### Finding the biaxial strain in the (001) plane that gives HfSiO4 (I4_1/amd) a chosen volume per atom

The aim is to set the biaxial strain in the (001) plane so that HfSiO4 (I4_1/amd) reaches a volume per atom of 10.83 Å³, to within 0.01 Å³. Calculations with r2SCAN in VASP are used for this. Runs are only possible at -1, -0.5, 0, +0.5 and +1 %.

We start at 0 %. The result is 10.68 Å³. The current value is too low. It is known that stretching a crystal usually gives it more volume. This points towards +0.5 %, which gives 10.76 Å³. From the last two runs, a linear estimate gives roughly +0.94 %. The closest setting we can use is +1 %. There the value is 10.83 Å³. That is close enough to 10.83 Å³. The search stops after three runs.